The target is a band gap of 2.22 eV (within 0.01 eV) for RbIn2AgBr8 (P-1). Calculations with GLLB-SC in GPAW 26.7.0 locate the required pressure. Crystal structures were relaxed beforehand with r2SCAN. Within this study, simulations are restricted to 0, 1, 2 and 4 GPa.

A first calculation at 0 GPa returns 2.19 eV. Here the first setting, taken from one end of the range, gave too low a result. Consequently, the search moves to 1 GPa, which gives 2.22 eV. The result agrees with the target of 2.22 eV within the tolerance, and the search is complete.